Which of 12 germanium-doped crystals has a maximum gap near the Fermi level of 0.49 eV, within 0.10 eV? We calculated the maximum gap near the Fermi level with PBEsol in the unnamed plane-wave code, one candidate at a time.

Values of the distance to the site's neighbours from earlier calculations are collected for all candidates in the following table.

<table>
<tr><th>candidate</th><th>crystal structure</th><th>defect</th><th>mean distance to neighbours (Å)</th></tr>
<tr><td>Al4SbP3</td><td>Cm</td><td>Ge-doped, cell of 32 atoms</td><td>2.429</td></tr>
<tr><td>LaNbO4</td><td>I4_1/a</td><td>Ge-doped, cell of 48 atoms</td><td>1.791</td></tr>
<tr><td>ZnGaNO</td><td>Pca2_1</td><td>Ge-doped, cell of 32 atoms</td><td>1.867</td></tr>
<tr><td>Al5GaAs6</td><td>Pmm2</td><td>Ge-doped, cell of 48 atoms</td><td>2.434</td></tr>
<tr><td>Si3C5</td><td>P-43m</td><td>Ge-doped, cell of 64 atoms</td><td>1.921</td></tr>
<tr><td>Al4As3P</td><td>Amm2</td><td>Ge-doped, cell of 64 atoms</td><td>2.442</td></tr>
<tr><td>Al3InO6</td><td>R3</td><td>Ge-doped, cell of 40 atoms</td><td>1.929</td></tr>
<tr><td>AlGa7As8</td><td>Pm</td><td>Ge-doped, cell of 32 atoms</td><td>2.417</td></tr>
<tr><td>AlGaIn2O6</td><td>P-6m2</td><td>Ge-doped, cell of 40 atoms</td><td>1.970</td></tr>
<tr><td>Ba3BPO3</td><td>P6_3/mmc</td><td>Ge-doped, cell of 48 atoms</td><td>3.446</td></tr>
<tr><td>SnO2</td><td>Pa-3</td><td>Ge-doped, cell of 48 atoms</td><td>1.954</td></tr>
<tr><td>SiC2N4</td><td>Pn-3m</td><td>Ge-doped, cell of 56 atoms</td><td>1.628</td></tr>
</table>

For germanium-doped crystals, earlier results indicate that the maximum gap near the Fermi level is mostly smaller where the distance to the site's neighbours is larger. The search made use of this relation.

We began with Ge-doped ZnGaNO, for which the maximum gap near the Fermi level is 1.18 eV.

The value lies above the target. The next candidate, Ge-doped AlGaIn2O6, has a larger distance to the site's neighbours of 1.970 Å and gives 1.56 eV.

The value for Ge-doped AlGaIn2O6 departs further from the target, against the expected trend, so the distance to the site's neighbours evidently does not determine the outcome alone. Since the result is too high, Ge-doped AlGa7As8, whose distance to the site's neighbours is larger at 2.417 Å, was calculated next, giving 0.52 eV.

This crystal thus satisfies the target of 0.49 eV within the tolerance and is the one sought.